This search looks for the share of Te replaced by Se that brings the Young's modulus of Cd3HgTe3S (R3m) to 75.5 GPa within 1.0 GPa. All runs use Stillinger-Weber in LAMMPS. The available settings are 0, 33.3, 66.7 and 100 %, and runs at settings in between are not possible.

The search begins at 0 %, which gives 55.3 GPa. Too low at the extreme setting means the remaining settings are all on one side. The next run uses 33.3 % and returns 59.1 GPa. Since the value moved the right way but fell short, 100 % is tried next, with a result of 75.7 GPa. The search is complete after three runs, since the value meets the tolerance.